The band gap of sheets that contain bromine: finding a match to a target

The target is a band gap of 1.4 eV, within 0.1 eV, among 8 sheets that contain bromine. Each candidate is calculated separately with PBE+D3(BJ) in VASP.

Known values of mean nearest-neighbour distance from earlier calculations:

```
candidate,form,mean nearest-neighbour distance (Å)
Zn2AsBr,"parallel, Br over As",2.45
YCBr,2 layers,2.18
SbBr3,3 layers,2.76
InSb2Se4Br,2 layers,2.69
As4P3Br3,single layer,2.50
Nb3Br8,single layer,2.63
NbVAs2Br2,single layer,2.54
LiBiBr4,single layer,2.79
```

For sheets that contain bromine, earlier results link a larger mean nearest-neighbour distance to a larger band gap in most cases, which guides the choice of candidate. For NbVAs2Br2, the first candidate, the band gap is 0.0 eV. Too low. Moving to a larger mean nearest-neighbour distance, the next candidate is LiBiBr4 (2.79 Å), which yields 2.5 eV. A straight line through the last two results puts the target at a mean nearest-neighbour distance of about 2.68 Å. Of the crystals left, InSb2Se4Br comes nearest (2.69 Å), and it gives 1.2 eV. A linear estimate from the last two results points to a mean nearest-neighbour distance of about 2.71 Å. The nearest remaining candidate is SbBr3, at 2.76 Å, which gives 2.4 eV. After four runs, the search ends without a match. The mean nearest-neighbour distance sought lies between 2.69 Å and 2.76 Å, and none of the remaining candidates has a value there. The nearest was InSb2Se4Br's, at 1.2 eV.